Biaxial strain in the (001) plane and the in-plane stress of LaAlO3 (cubic perovskite)

We look for the biaxial strain in the (001) plane that brings the in-plane stress of LaAlO3 (cubic perovskite) to 3.796 GPa (tolerance 0.900 GPa), calculating with LDA in Quantum ESPRESSO 7.5. Runs are only possible at the settings -2, -1, +1 and +2 %.

At -1 %, the calculation gives -4.566 GPa. The value so far is too low. Since more stretching needs more tensile stress, the next setting is +2 %, which gives 7.822 GPa. A straight line through the two latest runs hits the target near +1.0 %, so the next run is at +1 %. It gives 4.123 GPa. With this result inside the tolerance, the search is complete.